Sifting through crystals of space group P2_1/m in pursuit of a given longitudinal speed of sound

Here the search runs over 14 crystals of space group P2_1/m: the aim is a longitudinal speed of sound of 1.5 km/s, within 0.3 km/s, and each candidate is calculated on its own with PET-OMat-S in UPET 0.3.1.

The mean atomic mass of each candidate is already known, and is listed below.

| candidate | mean atomic mass (u) |
|---|---|
| YSc2N3 | 37 |
| Hf2VN3 | 75 |
| Ni3PdSi4 | 49 |
| NaGeI3 | 95 |
| CoNi2IrSi4 | 60 |
| Ni2SiGe | 55 |
| Pd2SiGe | 78 |
| CoNiPd2Pt2 | 120 |
| Pt2SiGe | 123 |
| HfNiSiGe | 84 |
| NiPdSiGe | 66 |
| MnCoB2 | 34 |
| Zr3CN2 | 52 |
| TlGeI3 | 132 |

Looking at earlier results for crystals of space group P2_1/m, a higher mean atomic mass generally comes with a lower longitudinal speed of sound. This trend, limited to crystals of space group P2_1/m, shapes the search. The first candidate is CoNi2IrSi4, with a longitudinal speed of sound of 5.9 km/s. That is too high, so the next candidate should have a higher mean atomic mass: Pt2SiGe, with 123 u. It gives 4.2 km/s. To bring the value down, the next choice has a higher mean atomic mass: TlGeI3, at 132 u, giving 1.5 km/s. This crystal is the one the search set out to find.